The aim is to find the biaxial strain in the (001) plane that brings the volume per atom of CaGaN (P4/nmm) to 16.01 Å³, within a tolerance of 0.04 Å³. The calculations are carried out with PBEsol in VASP. It should be recorded that runs were possible at -1.6, -0.8, 0, +0.8 and +1.6 % and at no other settings.

At -1.6 %, the result was 15.18 Å³. Given that stretching a crystal usually gives it more volume, a value that is too low indicates on which side the next setting should lie. Accordingly, 0 % was chosen and gave 15.58 Å³. A linear estimate from the last two results places the target near +1.72 %. The run at +1.6 %, the closest setting available, gave 15.99 Å³. The result agrees with the target of 16.01 Å³ within the tolerance, so no further runs are needed. The search took three runs.

The runs described above are listed below in the order in which they were carried out.

```
strain (%)  volume per atom (Å³)
-1.6                       15.18
0                          15.58
1.6                        15.99
```